**Finding the biaxial strain in the (001) plane that gives ScInN2 (P-4m2) the wanted mean nearest-neighbour distance**

The aim is to locate the biaxial strain in the (001) plane for which ScInN2 (P-4m2) has a mean nearest-neighbour distance of 2.1085 Å, accurate to 0.0004 Å, and VASP calculations at the PBEsol level serve this purpose. In practice this question can only be addressed at -1, -0.5, 0, +0.5 and +1 %, since these are the only settings at which runs are possible.

A calculation at 0 % provides the starting value of 2.1104 Å. The result so far was too high, and since stretching a crystal usually moves its atoms apart, the next run used -1 %, which gave 2.1061 Å. Linear estimation from the two most recent results places the target near -0.44 %. The closest setting on offer is -0.5 %, where the result is 2.1083 Å. As this result falls within the tolerance around the target of 2.1085 Å, the search stopped at this point.